I looked for a crystal with a band gap of 1.95 eV, within 0.10 eV, among 11 crystals that contain cadmium, working through them one at a time with HSE06 in VASP 6.6.1. For the structures, I took the ones previously relaxed with PBE. The mean atomic mass was known beforehand for all candidates, and I have listed it in the table below.

| candidate | mean atomic mass (u) |
|---|---|
| CdO (zinc blende) | 64 |
| Cd2AsI (P3m1) | 107 |
| ZnCdSe2 (P3m1) | 84 |
| MgCdPCl (Pmm2) | 51 |
| MnCdS2 (R3m) | 58 |
| TiCd2O4 (Pbam) | 48 |
| MnCdTe2 (P-3m1) | 106 |
| Cd5Te3Se2 (I-4m2) | 110 |
| Cd3SeS2 (I-4m2) | 80 |
| Li6CdCl8 (Fm-3m) | 29 |
| Cd2SnO4 (Pbam) | 58 |

For crystals that contain cadmium, earlier results show the mean atomic mass and band gap mostly move in opposite directions: where the mean atomic mass is higher, the band gap is mostly smaller. That guided the choice.

1. To begin with I took Cd3SeS2, which gave 1.78 eV.
2. To bring the value up, the next candidate needed a lower mean atomic mass, so I took CdO (64 u), which gave 0.99 eV.
3. Against expectation, the value for CdO drifted away from the target, a sign that the mean atomic mass is not all that matters. I went on searching. Being too low, the result pointed to a crystal with a lower mean atomic mass. That was MgCdPCl, at 51 u, with a result of 2.29 eV.
4. Since the result was above the target, I moved to MnCdS2, with a higher mean atomic mass of 58 u, and got 1.91 eV.

This is therefore the crystal the search was meant to find, reached after four runs.